Among 10 crystals that contain titanium, I look for one with a minimum direct gap of 2.7 eV, within 0.1 eV, calculating one candidate at a time with LDA+U in Quantum ESPRESSO. I relaxed the crystal structures beforehand with PBEsol, a different method from the one behind these values. The table below lists the mean atomic mass of each candidate, which is already known.

```json
[
  {"candidate": "TiSi2O6 (C2)", "mean atomic mass (u)": 22.23},
  {"candidate": "BaCaTi2O6 (P4mm)", "mean atomic mass (u)": 36.91},
  {"candidate": "LiHfTiBiO6 (F-43m)", "mean atomic mass (u)": 53.83},
  {"candidate": "KHfTiBiO6 (F-43m)", "mean atomic mass (u)": 57.04},
  {"candidate": "TiSnPb2O6 (P4mm)", "mean atomic mass (u)": 67.70},
  {"candidate": "Sr2ZrTiO6 (P4/mmm)", "mean atomic mass (u)": 41.03},
  {"candidate": "ZrHf2TiO8 (P-42m)", "mean atomic mass (u)": 52.01},
  {"candidate": "BaTi2SnO6 (Pmm2)", "mean atomic mass (u)": 44.78},
  {"candidate": "BaSrTi2O6 (Pmm2)", "mean atomic mass (u)": 41.67},
  {"candidate": "Sr2HfTiO6 (P4/mmm)", "mean atomic mass (u)": 49.76}
]
```

I let earlier results for crystals that contain titanium guide the choice. In those, the minimum direct gap is mostly smaller where the mean atomic mass is higher.

1. I start with Sr2HfTiO6, which gives 2.4 eV.
2. The result falls short, so a crystal with a lower mean atomic mass comes next. For BaTi2SnO6 (44.78 u) I get 1.6 eV.
3. Against the rule of thumb, BaTi2SnO6 takes me further from the target. Clearly more than the mean atomic mass matters. Since the result lies below the target, I pick BaCaTi2O6, whose mean atomic mass is lower at 36.91 u. It gives 2.7 eV.

This lies within the tolerance, so the search ends with this crystal after three runs.